The pressure at which P3N5 (Imm2) reaches a target density

At which pressure does the density of P3N5 (Imm2) reach 3.633 g/cm³, within 0.020 g/cm³? PET-OMat-S calculations in UPET 0.3.1 answer this. Only 0, 4, 8 and 16 GPa are available as settings for the runs.

The search begins at 0 GPa, which gives 3.497 g/cm³.

The current result is too low. We use the fact that pressure raises the density and choose 8 GPa as the next setting. This run gives 3.740 g/cm³.

Through the last two results, a straight line hits the target near 4.5 GPa. At 4 GPa, the nearest setting we can use, we get 3.626 g/cm³.

The result meets the target 3.633 g/cm³ within the tolerance, and we stop here after three runs.